# Density of AlGa3O6 (R3) and the strain along [11-20] under uniaxial stress required for a given value

Which strain along [11-20] under uniaxial stress gives AlGa3O6 (R3) a density of 5.64 g/cm³, to a tolerance of 0.01 g/cm³? Runs with SevenNet-l3i5 in SevenNet 0.13.0 settle the question. Results can be obtained at 0, +1.2, +2.4 and +3.6 % and at no other setting.

The first calculation, at 0 %, yields 5.68 g/cm³.

The value so far is too high. Since stretching a crystal usually lowers its density, the next setting is +2.4 %, which gives 5.62 g/cm³.

From the last two runs, a linear estimate puts the target at about +1.6 %. At +1.2 %, the nearest setting to this, the result is 5.65 g/cm³.

That result lies within the tolerance, and the search is complete.